This section determines the biaxial strain in the (10-10) plane that brings the density of SiC (P3m1) to 3.11 g/cm³, to within 0.01 g/cm³, using PBE as implemented in VASP 6.6.1. Calculations are available only at the settings -1, 0, +1 and +2 %.

The first run, at 0 %, gives 3.17 g/cm³. The value so far is too high. Since stretching a crystal usually lowers its density, the next run used +1 %, which gave 3.12 g/cm³. The result falls within the tolerance, which ends the search after two runs.